# Which strain along [110] under uniaxial stress sets the mean nearest-neighbour distance of Ta5Ge3 (I4/mcm) to a given value

Target: mean nearest-neighbour distance of Ta5Ge3 (I4/mcm) equal to 2.6456 Å within 0.0005 Å, varying strain along [110] under uniaxial stress. Method PBE, code unnamed. The setting can only take the values -1, -0.5, 0, +0.5 and +1 %.

At 0 % the result is 2.6491 Å. The value so far is too high. Since stretching a crystal usually moves its atoms apart, the next setting to try is -0.5 %, which gives 2.6455 Å. This meets the target within the tolerance. Total: two runs. If exactly 2.6456 Å is wanted, interpolating the runs gives roughly -0.486 %.